A target band gap of 0.77 eV for W2SeS3 (P3m1), within 0.01 eV, is approached by varying the biaxial strain in the (0001) plane, with each run computed using LDA in FLEUR MaX-R8.1. The crystal structures had been relaxed beforehand with PBE+D3(BJ). No settings other than -2.4, -1.2, 0, +1.2 and +2.4 % were available for the calculations.

The search is started at +1.2 %, where 0.70 eV is obtained. This falls short of the target, and with only one run available the direction of change is unknown. A run at 0 % gives 0.75 eV. Proceeding further in the same direction, a calculation at -1.2 % is performed and gives 0.77 eV. The result falls within the tolerance, and the search was terminated at this point.